Target: a defect formation energy of 0.26 eV, within 0.06 eV. The candidates are 13 hydrogen interstitials in crystals that contain phosphorus. Their defect formation energy is calculated one by one with MACE-MPA-0 in MACE 0.3.16.

For each candidate, the maximum shift of a host atom is known from previous calculations. The table collects these values.

| candidate | crystal structure | defect | max. shift of a host atom (Å) |
|---|---|---|---|
| CaZnNiP2 | I-4m2 | H interstitial, cell of 26 atoms | 0.39 |
| In4SbP3 | I-42m | H interstitial, cell of 33 atoms | 0.80 |
| In2PN | R3m | H interstitial, cell of 29 atoms | 0.70 |
| Sc2PBr3 | P4/mmm | H interstitial, cell of 25 atoms | 0.14 |
| TiP | P6_3/mmc | H interstitial, cell of 33 atoms | 0.21 |
| Al2Ga2Sb3P | P-4m2 | H interstitial, cell of 33 atoms | 0.54 |
| Ga6AsP5 | P3m1 | H interstitial, cell of 49 atoms | 0.69 |
| Al4Ga4As3P5 | Cm | H interstitial, cell of 33 atoms | 0.48 |
| Al6P5N | P31m | H interstitial, cell of 37 atoms | 0.23 |
| InP | zinc blende | H interstitial, cell of 33 atoms | 0.78 |
| Ba3P4 | Fdd2 | H interstitial, cell of 29 atoms | 0.29 |
| AlP | zinc blende | H interstitial, cell of 55 atoms | 0.83 |
| Ga2SbP | R3m | H interstitial, cell of 29 atoms | 0.79 |

Earlier results cover hydrogen interstitials in crystals that contain phosphorus. In them, a higher defect formation energy usually accompanies a larger maximum shift of a host atom. That trend guides which candidate comes next. The H interstitial in Ga6AsP5 is calculated first. Its defect formation energy is 1.22 eV. The result is too high. Next comes the H interstitial in Ba3P4, with a smaller maximum shift of a host atom of 0.29 Å. Its value is 0.25 eV. It matches the target of 0.26 eV. The search stops after two runs.